# Screening crystals that contain bismuth for a given density

Sought: a crystal among 13 crystals that contain bismuth with a density of 11.9 g/cm³, to within 0.3 g/cm³. Calculations use r2SCAN in VASP 6.6.1, one candidate after another.

The known mean atomic masses of the candidates are listed below.

```json
[
  {"candidate": "PtBi2 (P31m)", "mean atomic mass (u)": 204.3},
  {"candidate": "Sr4BiSb4P3 (I4mm)", "mean atomic mass (u)": 95.0},
  {"candidate": "NaSn2BiO6 (P4/mmm)", "mean atomic mass (u)": 56.5},
  {"candidate": "InAu3BiSb (Cmmm)", "mean atomic mass (u)": 172.7},
  {"candidate": "YBiCl6 (P4/mmm)", "mean atomic mass (u)": 63.8},
  {"candidate": "NaBi3 (Cu3Au type)", "mean atomic mass (u)": 162.5},
  {"candidate": "Cs3BiAs2F18 (P-3)", "mean atomic mass (u)": 45.8},
  {"candidate": "CaTlBi (half-Heusler)", "mean atomic mass (u)": 151.1},
  {"candidate": "RbBiO3 (cubic perovskite)", "mean atomic mass (u)": 68.5},
  {"candidate": "Al4Bi2SbAs (P-42m)", "mean atomic mass (u)": 90.3},
  {"candidate": "Al4Bi2SbP (P3m1)", "mean atomic mass (u)": 84.8},
  {"candidate": "LaAl2BiO6 (P4/nbm)", "mean atomic mass (u)": 49.8},
  {"candidate": "InBi (P2/m)", "mean atomic mass (u)": 161.9}
]
```

For crystals that contain bismuth, earlier results show that the density is mostly higher when the mean atomic mass is higher, so the next candidate is chosen with that in mind.

The first calculation, for CaTlBi, gives 7.2 g/cm³. Too low, so the search moves to a higher mean atomic mass. InAu3BiSb, at 172.7 u, gives 12.0 g/cm³. It is therefore the crystal that was sought, and no further candidates need checking.